### On the elastic constant C11 of crystals of space group P-62m and the search for a target value

A crystal with an elastic constant C11 of 175.3 GPa within 20.0 GPa is sought among 16 crystals of space group P-62m. The calculations, performed one candidate at a time, employ PET-MAD-S 1.6 in UPET. Previously calculated values of the volume per atom are available for all candidates and are reported in the table that follows.

```
candidate   volume per atom (Å³)
Ti3In3Ir2                   17.7
Ga2InHg3C3                  17.8
ZrHf5N6                     11.6
ScIrAs                      16.4
LuRuB                       14.0
Ca3Ag3As2P                  20.9
TaNb4VN6                    10.6
YMgAg                       23.3
YAgSi                       20.1
YAgGe                       20.7
NaScAg2As2                  19.8
Y3CF5                       14.4
NaSrSb                      31.7
Ta2WN3                      11.2
Rb5AuSe3                    41.4
ZrVRu                       16.8
```

The choice of the next candidate is informed by earlier results for crystals of space group P-62m, in which the elastic constant C11 tends to be lower where the volume per atom is larger.

The search starts with ScIrAs, which gives 253.4 GPa. This result is too high, so a crystal with a larger volume per atom is chosen next: YAgSi, with a volume per atom of 20.1 Å³. It gives 143.3 GPa. A straight line through the last two results places the target at a volume per atom of about 19.0 Å³. Among the remaining candidates, NaScAg2As2 (19.8 Å³) comes closest and gives 114.4 GPa. Contrary to the rule of thumb, NaScAg2As2 moved the result away from the target. Evidently the volume per atom does not account for everything, and the search goes on. With the result too low, ZrVRu is selected for its smaller volume per atom (16.8 Å³). Its calculated value is 217.2 GPa. From a straight line through the last two results, a volume per atom of about 18.0 Å³ is expected to meet the target. The remaining candidate nearest to this is Ga2InHg3C3, at 17.8 Å³, giving 187.9 GPa. This crystal is therefore the one sought, and the search ends after five runs.